**On the pressure at which Rb2CuSbCl6 (P-3m1) attains a prescribed lattice parameter a**

To find the pressure that brings the lattice parameter a of Rb2CuSbCl6 (P-3m1) to 6.91 Å within 0.02 Å, a series of PBEsol calculations was run in Quantum ESPRESSO 7.5. Calculations are, however, available only at 0, 1.5, 3, 4.5 and 6 GPa, so the answer must be drawn from these settings alone.

Starting at 0 GPa, one obtains 7.17 Å.

3 GPa is the setting taken next. The reasoning is straightforward: the value is at present too high, and pressure usually shortens the lattice parameters. At 3 GPa the calculation gives 6.91 Å.

As this is within the tolerance of the target, the search is complete, having required two runs in all.